At what share of Al replaced by Ga does the lattice parameter a of Al (fcc) reach 4.0007 Å, within 0.0040 Å? This is determined by calculations with PBEsol in SIESTA. Runs can be carried out at the following settings only: 0, 12.5, 75 and 100 %.

The search begins at 12.5 %, with a result of 4.0109 Å. As the value is above the target and one run cannot show the direction, the next run is at 100 %. The result is 4.1708 Å. The direction was wrong, and so the next run is made at 0 %. It yields 4.0008 Å. This agrees with the target of 4.0007 Å within the tolerance. The search stops.